Using PET-OMat-S in UPET, we look for the pressure that brings the mean nearest-neighbour distance of Cu2PbPN (P4/mmm) to 2.240 Å, within 0.002 Å. The runs can only be made at the following settings: 0, 2, 4 and 6 GPa.

The first run, at 0 GPa, gives 2.253 Å. To correct a value that is too high, we use the fact that pressure usually brings the atoms closer together. This leads to 4 GPa, and the run gives 2.226 Å. From the last two runs, a linear estimate gives about 1.9 GPa. The run at 2 GPa, the nearest setting available, yields 2.239 Å. At 2 GPa, with 2.239 Å, the 2.240 Å target is met after three runs.